# Pressure needed for a chosen lattice parameter c in CaTi2PbSO5 (Amm2)

The lattice parameter c of CaTi2PbSO5 (Amm2) should come to 9.077 Å, within 0.030 Å. I search over the pressure, with PBE in the unnamed code. Only 0, 2.5, 5 and 10 GPa can be computed, so I stay with those.

The first run, at 0 GPa, gives 9.611 Å.

So far the result is too high. I know that pressure usually shortens the lattice parameters. That points to 5 GPa, and there I got 9.346 Å.

A straight line through the last two runs reaches the target at about 10.1 GPa. The nearest setting available is 10 GPa, which gives 9.085 Å.

That meets the target of 9.077 Å, and I end the search.